We want the lattice parameter c of TiTaSi4 (F222) to come to 8.672 Å, within 0.008 Å, by changing the pressure. Calculations with MACE-MPA-0 in MACE show when it does. The choice is limited to 0, 4, 8, 12 and 16 GPa, the only settings at which runs can be made.

At 8 GPa, the first result is 8.627 Å.
The value is too low. Since pressure usually shortens the lattice parameters, the next setting to try is 4 GPa, which gives 8.667 Å.
That is close enough to the target of 8.672 Å, and we are done after two runs.